Which of these 9 crystals of space group Fm-3m has a Debye temperature of 749.4 K, within 20.0 K? We calculate the Debye temperature one candidate at a time with HSE06 in VASP.

For each candidate, the mean nearest-neighbour distance is known from calculations done before. The values are:

\begin{tabular}{lr}
\hline
candidate & mean nearest-neighbour distance (Å) \\
\hline
Sr2LuFeO6 & 2.0702 \\
Ca2NbAlO6 & 2.0502 \\
Sr2NbAlO6 & 2.0874 \\
Sr2YFeO6 & 2.0756 \\
K2PtCl6 & 2.5818 \\
NbAlPb2O6 & 2.1034 \\
Cs2PtCl6 & 2.6333 \\
Sr2TiSnO6 & 2.1267 \\
Rb2PtCl6 & 2.6016 \\
\hline
\end{tabular}

We lean on earlier results for crystals of space group Fm-3m, in which a larger mean nearest-neighbour distance mostly goes together with a lower Debye temperature. We began with Sr2TiSnO6, whose Debye temperature comes out at 612.3 K. To bring the value up to the target, we chose a crystal with a smaller mean nearest-neighbour distance, namely Ca2NbAlO6 at 2.0502 Å. The result is 752.3 K. This is the one we were looking for, found after two runs.